## Search over the share of Si replaced by Sn for a target density of Si3N4 (P6_3/m)

This search looked for the share of Si replaced by Sn that gave Si3N4 (P6_3/m) a density of 3.5 g/cm³, within 0.1 g/cm³. The density was calculated with HSE06, using VASP 6.6.1. Calculations could be done only for the settings 0, 16.7, 50, 83.3 and 100 %, and no values between or beyond these were available.

The first setting tried was 16.7 %, and the result was 3.9 g/cm³. The value was above the target. Since one run could not show the direction, a second run was made at 50 %, which gave 5.0 g/cm³. A straight line through the last two runs reached the target at about 5 %. The nearest available setting was 0 %, which gave 3.2 g/cm³. The results for 0 % and 16.7 %, two neighbouring settings, bracketed 3.5 g/cm³, but neither was close enough. The search therefore ended without a match. 0 % was the closest, giving 3.2 g/cm³, and a straight line between the two points crossed the target near 7 %.